### Tuning the volume per atom of MoSn3S8 (R-3m) by biaxial strain in the (11-20) plane

The aim was to find the biaxial strain in the (11-20) plane at which the volume per atom of MoSn3S8 (R-3m) came to 24.023 Å³, within 0.060 Å³. The runs used PBE in GPAW 26.7.0. Only a fixed set of settings was available for the simulations: -3.6, -2.4, -1.2 and 0 %.

A first calculation at -2.4 % yielded 23.294 Å³. With the current value too low, the search drew on a basic fact: stretching a crystal usually gives it more volume. Following it, the next run was made at -1.2 % and gave 23.661 Å³.

Fitting a straight line to the last two runs gave an estimate of about 0.0 %. The closest available setting was 0 %, and it yielded 24.051 Å³. This matched 24.023 Å³ closely enough, and the search was complete.